# Finding the pressure that gives Ti2NbW3N6 (P3m1) a target density

Using MACE-MPA-0 in MACE 0.3.16, I searched for the pressure that gives Ti2NbW3N6 (P3m1) a density of 11.367 g/cm³, within 0.010 g/cm³. The available settings are 0, 2.5, 5, 7.5 and 10 GPa, and I have no runs between them.

Starting at 0 GPa, I get 11.300 g/cm³. The value so far is too low. Since pressure raises the density, I moved to 2.5 GPa, which gave 11.371 g/cm³.

That is close enough to the target of 11.367 g/cm³, and the search ends here. By interpolation between the runs, the value would be exactly 11.367 g/cm³ at about 2.36 GPa.